# Search for a target mean nearest-neighbour distance among crystals that contain selenium

The question considered is which of 14 crystals that contain selenium reaches a mean nearest-neighbour distance of 2.6087 Å, with a tolerance of 0.0200 Å. The mean nearest-neighbour distance is computed candidate by candidate, with PET-MAD-S 1.6+D3(BJ) in UPET.

The mean atomic mass of each candidate is already known and is listed below.

| candidate | structure | mean atomic mass (u) |
|---|---|---|
| Cd2Hg2Te3Se | Cm | 135.97 |
| Bi4Se3SI4 | Pm | 134.37 |
| Cd2TeSe | Ima2 | 107.85 |
| Sb4Te5Se | Cm | 120.40 |
| HfSeS | C2/m | 96.51 |
| W3Se2S4 | Cm | 93.08 |
| Mo2Te3Se | P3m1 | 108.95 |
| ZnAl2Se4 | I-42m | 62.18 |
| W2TeSe3 | P-6m2 | 122.03 |
| Hg4Se3S | Cc | 133.92 |
| Zn7Se3S4 | R3m | 58.77 |
| Hg3AsSe4I | P6_3mc | 124.39 |
| Sb2SeSI2 | P2_1/m | 101.39 |
| ScBiTe2Se | R3m | 117.62 |

The search draws on a tendency seen in earlier results for crystals that contain selenium, where those with a higher mean atomic mass mostly also have a larger mean nearest-neighbour distance.

Sb2SeSI2 is taken first. Its mean nearest-neighbour distance comes out as 2.7400 Å. The value is above the target. Next comes a crystal with a lower mean atomic mass: W3Se2S4, at 93.08 u. Its result is 2.4299 Å. The straight line through the two most recent results reaches the target at a mean atomic mass of about 97.87 u. HfSeS, whose mean atomic mass of 96.51 u is nearest, yields 2.5784 Å. The search ended without a match. Taken together, the results so far and the search rule place the wanted crystal at a mean atomic mass between 96.51 u and 101.39 u, but none of the untried candidates falls in that range. The closest result was that of HfSeS, at 2.5784 Å.